## Which strain along [100] under uniaxial stress gives GaAl3As4 (Amm2) the wanted transverse strain

Using r2SCAN+D3(BJ)-ATM in the unnamed plane-wave code, I searched for the strain along [100] under uniaxial stress at which GaAl3As4 (Amm2) has a transverse strain of 0.37 %, to within 0.07 %. The available runs cover -3, -1.5, +1.5 and +3 % and nothing in between.

At +3 % the result is -0.73 %. At this point the value was too low, and it is known that a crystal that is stretched in one direction usually shrinks across it. Following that, I tried +1.5 %, which gave -0.36 %.

From a straight line through the last two runs I expect the target near -1.5 %, so I go to -1.5 %, the closest available. The result is 0.36 %. This result meets the target within the tolerance, and three runs were enough.

I list the runs below in the same order as I carried them out.

| strain (%) | transverse strain (%) |
|---|---|
| 3 | -0.73 |
| 1.5 | -0.36 |
| -1.5 | 0.36 |